We look for the biaxial strain in the (100) plane that brings the Fermi velocity of TaMo (Cmmm) to 6.382 ×10⁵ m/s, with a tolerance of 0.010 ×10⁵ m/s, using PBE calculations in Quantum ESPRESSO. Calculations can only be run at the following settings: 0, +0.75, +1.5 and +2.25 %.

We start at +2.25 %, which gives 6.271 ×10⁵ m/s. At the extreme setting the value is too low. With no setting further out to try, the search has to continue on the opposite side, and +0.75 % is the next candidate. Its result is 6.426 ×10⁵ m/s.

A straight line through the last two runs reaches the target at about +1.18 %. The nearest available setting is +1.5 %, which gives 6.356 ×10⁵ m/s. Although 6.382 ×10⁵ m/s falls between the results for +0.75 % and +1.5 %, neither is close enough, and there is no setting between them to try. We therefore report +1.5 %, at 6.356 ×10⁵ m/s, as the closest. Interpolating linearly between the two suggests the target would be reached at about +1.22 %.

All of the runs mentioned in this section are set out in the table below, in order of when they were carried out.

\begin{tabular}{lr}
\hline
strain (\%) & mean Fermi velocity (×10⁵ m/s) \\
\hline
2.25 & 6.271 \\
0.75 & 6.426 \\
1.5 & 6.356 \\
\hline
\end{tabular}